Sought: a crystal among 11 crystals that contain gallium with an effective electron mass of 0.308 mₑ, to within 0.010 mₑ. Calculations use PBEsol in Quantum ESPRESSO, one candidate after another. Earlier calculations give the band gap of each candidate, as listed below.

```
candidate,structure,band gap (eV)
Ga5As4P,Cm,0.67
GaN,zinc blende,1.72
Al3Ga3InSb7,Cm,0.44
Zn2AlGa3O8,R-3m,2.82
Y2GaN3,P3m1,0.98
Li2AlGaO4,P-3m1,3.16
Ga6InN7,R-3m,0.45
YGaN2,R-3m,1.44
Rb4AlGa3O8,P-4m2,2.80
AlGaIn2AsP3,Amm2,0.70
ScAl4Ga2InO12,Pm,2.91
```

Among crystals that contain gallium, a larger band gap mostly goes with a larger effective electron mass, according to earlier results. The choice of candidate follows this.

1. The search starts with Ga6InN7, which gives 0.225 mₑ.
2. That lies below the target. Choosing a larger band gap leads to Y2GaN3, at 0.98 eV, which gives 0.285 mₑ.
3. Linear estimate from the last two results: a band gap of about 1.18 eV. The closest remaining candidate is YGaN2, at 1.44 eV, giving 0.403 mₑ.

The results and the rule behind the search point to a band gap between 0.98 eV and 1.44 eV, and none of the untried candidates lies within that range. Of the crystals computed in three runs, Y2GaN3 came closest, at 0.285 mₑ.